### A wanted band gap for PbTiO3 (I4/m) by adjusting the biaxial strain in the (001) plane

At which biaxial strain in the (001) plane does the band gap of PbTiO3 (I4/m) reach 2.36 eV, within 0.01 eV? Runs with WC in GPAW answer this. The calculations start from structures already relaxed with PBE. Only the settings -3, -1.5, 0, +1.5 and +3 % are available for calculation, and no values in between can be run.

The first run, at 0 %, gives 2.29 eV.

That is too low, and one run does not show which way to go, so a second run follows at −3 %. It gives 2.17 eV.

Drawing a straight line through the last two results puts the target near +1.7 %. The run at +1.5 %, the nearest setting, gives 2.36 eV.

That meets the target: at +1.5 %, the result is 2.36 eV, after three runs.